# Finding the biaxial strain in the (111) plane that gives AlPt3 (Cu3Au type) the wanted strain normal to the plane

We want to find the biaxial strain in the (111) plane at which AlPt3 (Cu3Au type) has a strain normal to the plane of 1.598 %, within 0.200 %. The runs are done with optB88-vdW in VASP 6.6.1. Keep in mind that calculations are available only at -2, -1, +1 and +2 %, so the answer has to be one of these settings.

At +1 %, the first calculation yields −0.865 %. So far the result is too low. Recall that a crystal that is stretched in a plane usually gets thinner across it. Following that, we try −1 % next and obtain 0.861 %.

A linear estimate from the last two points puts the target near −1.9 %. We take the closest setting, −2 %, and obtain 1.726 %. This is within the tolerance, so the search stops here.

Below, the runs described above are listed in the order in which they were carried out.

```
strain (%)  normal strain (%)
1                      −0.865
−1                      0.861
−2                      1.726
```